Which biaxial strain in the (0001) plane brings the mean nearest-neighbour distance of GeSn (P3m1) to 2.6408 Å, within 0.0020 Å? Calculations with PET-OMat-S, done in UPET 0.3.1, settle this. Calculations can be done at -2.4, -1.2, 0, +1.2 and +2.4 % and at no other setting.

The first run, at 0 %, gives 2.6531 Å. The value is too high. We know that stretching a crystal usually moves its atoms apart. So we move to −1.2 %. The result is 2.6398 Å. The target 2.6408 Å is met within the tolerance. The search ends here.